**Finding the biaxial strain in its plane that gives Pt3Te2Se4 (single layer) a chosen film height**

At which biaxial strain in its plane does the film height of Pt3Te2Se4 (single layer) come to 13.216 Å, within 0.060 Å? The following runs with AM05 in SIESTA settle this. The available settings are -1, 0, +1 and +2 %. Calculations at any other setting cannot be requested.

A first run at 0 % yields 13.109 Å.
The value is too low. With only one run we cannot tell the direction, so we try −1 % next and get 13.393 Å.
The workflow stops here and reports that no setting reaches the target. The target of 13.216 Å lies between the results of the adjacent settings −1 % and 0 %, and neither is within the tolerance. Of the two, 0 % is closer, giving 13.109 Å. A linear estimate between them suggests about −0.4 %.